This section finds the strain along [001] under uniaxial stress that gives SiO2 (rutile) a minimum direct gap of 5.392 eV, within 0.030 eV. All runs used PBEsol as implemented in Quantum ESPRESSO 7.5. Only 0, +1.5, +3 and +4.5 % are available as settings for the runs.

We started at +1.5 %. This gives 5.179 eV.

The value falls short of the target. A second run at +3 % gives 4.987 eV.

From a straight line through the last two results, the target lies at about −0.2 %. At 0 %, the closest setting, the value is 5.372 eV.

This is within the tolerance, and the search ends.